## Screening crystals of space group Cmcm for a chosen effective electron mass

I look among 11 crystals of space group Cmcm for one with an effective electron mass of 0.373 mₑ, to within 0.020 mₑ. Each candidate is calculated in turn with rev-vdW-DF2 in VASP. For each candidate the band gap is already known from earlier calculations, as follows.

```
candidate  band gap (eV)
AlGaBN3             2.35
Pb3SeO6             1.77
Sn3SO6              2.47
CuBiSeCl2           0.72
CuBiSCl2            0.65
Ge3SO6              2.77
GeS                 0.42
YGaBN3              0.61
Pb3SO6              2.66
PbTe                0.61
AuC2N3              2.12
```

My choice follows earlier results for crystals of space group Cmcm, in which a larger band gap mostly came with a larger effective electron mass. For Sn3SO6, the first candidate, the effective electron mass is 0.753 mₑ. Too high. I switch to a smaller band gap, choosing CuBiSeCl2 at 0.72 eV: 0.356 mₑ. This is the crystal I was looking for, and the search ends after two runs.